**Identifying a crystal with a chosen band gap among crystals that contain nitrogen**

Which of 14 crystals that contain nitrogen has a band gap of 0.956 eV, within 0.100 eV? We calculate the band gap one candidate at a time with PBEsol in ABINIT 10.8.3.

The table lists each candidate with its known mean atomic mass.

```
candidate   structure  mean atomic mass (u)
Sc2InN3         P-3m1                 41.13
Nb4CN3         P4/mmm                 53.21
TaN          wurtzite                 97.48
Sc3Al2N5         C2/m                 25.89
ZrHf5N6          P2/m                 88.98
GaAlN2          P-6m2                 31.18
Sc2AlGaN4          Cm                 30.33
ZnCd2N2        I4/mmm                 63.64
ScGa2In3N6         Cm                 51.08
InCuNF           P3m1                 52.84
GaIn4BN6           P3                 51.99
Ca12AsP3N4         Pm                 35.24
SiGeN2O          P2_1                 28.95
SiGeN2O            Cm                 28.95
```

For crystals that contain nitrogen, a smaller band gap has mostly been found together with a higher mean atomic mass, and the selection relies on this. For SiGeN2O (Cm), the first candidate, the band gap comes out as 3.548 eV. This is too high, so a crystal with a higher mean atomic mass follows: ZnCd2N2, with 63.64 u. It gives 0.000 eV. From a straight line through the latest two points, the target corresponds to a mean atomic mass of about 54.29 u. We calculate Nb4CN3 (53.21 u), the closest match, and obtain 0.000 eV. Since the value lies below the target, we choose Sc2InN3, a crystal with a lower mean atomic mass (41.13 u). It returns 0.980 eV. This is the crystal sought, and the search ends after four runs.